### How I found the biaxial strain in the (001) plane for a chosen in-plane stress in GaInAsP (Cm)

I searched for the biaxial strain in the (001) plane at which the in-plane stress of GaInAsP (Cm) comes to 1.37 GPa, with a tolerance of 0.30 GPa, running PBE in VASP 6.6.1. My runs are limited to -3, -1.5, +1.5 and +3 %, with nothing in between.

First I tried -1.5 %. That gives -1.72 GPa. The current value is too low. I went to +3 % because more stretching needs more tensile stress, and that run returned 2.95 GPa. From a linear estimate on the last two runs, the target should be at about +1.5 %. I went with +1.5 %, the nearest option, and it gives 1.57 GPa. Since this is within the tolerance, I ended the search here.